The aim is to find, among 15 crystals of four elements, a crystal with a volume per atom of 13.42 Å³ within 0.50 Å³. Candidates are calculated one after another with PBE+D3(BJ) in VASP.

The known values of the mean atomic mass for all candidates are as follows.

```
candidate           mean atomic mass (u)
TaW3Te2Se6 (Pmm2)                 121.79
TiSn2Se2S4 (P-3m1)                 63.50
GaCuCl2F2 (P4mm)                   40.36
VW3Te2Se6 (Pm)                    110.96
V2W2Se5S3 (P3m1)                   80.05
La2HSe2I (Pmm2)                    93.94
InCuP2O6 (C2)                      33.63
WMo3Se5S3 (P3m1)                   80.23
MgCdSeS (P3m1)                     61.94
TiWMo2S8 (P3m1)                    56.67
Bi3SbTe3S3 (Pm)                   122.77
TaMo2SeS5 (Cm)                     68.01
Hf3PtSe5S3 (P3m1)                 101.80
W2Mo2Se3S5 (Cm)                    79.73
TaWMo2S8 (P-6m2)                   67.76
```

The choice here is guided by earlier results for crystals of four elements: a higher mean atomic mass mostly comes with a larger volume per atom.

1. We start with Hf3PtSe5S3, which gives 22.43 Å³.
2. To bring the value down, the search moves to a lower mean atomic mass. With 40.36 u, GaCuCl2F2 is chosen, and it gives 15.97 Å³.
3. The result lies above the target. The next candidate therefore has a lower mean atomic mass: InCuP2O6, at 33.63 u, which gives 12.62 Å³.

No match was found. The expected mean atomic mass lies between 33.63 u and 40.36 u, based on the results collected and on the rule that steered the search. None of the candidates not yet tried falls inside this interval. The one that came closest was InCuP2O6, with 12.62 Å³.